# Finding the biaxial strain in the (0001) plane that gives SrZrN2 (R-3m) a chosen band gap

We asked at which biaxial strain in the (0001) plane the band gap of SrZrN2 (R-3m) reaches 2.18 eV, to within 0.01 eV, and answered this with r2SCAN0 calculations in VASP 6.6.1. We did not relax the structures again. They had already been relaxed with HSE06. Only the settings 0, +1.2, +2.4 and +3.6 % are accessible in these calculations.

The search begins at 0 %, with a result of 2.08 eV. Because the first run was made at an extreme setting and its value came out too low, the search can move in one direction only. With +1.2 %, the result is 2.13 eV. Fitting a straight line to the last two points gives an estimate of about +2.4 %. The next run is at the nearest available setting, +2.4 %, and gives 2.18 eV. This is within the tolerance of the target, and the search ends here.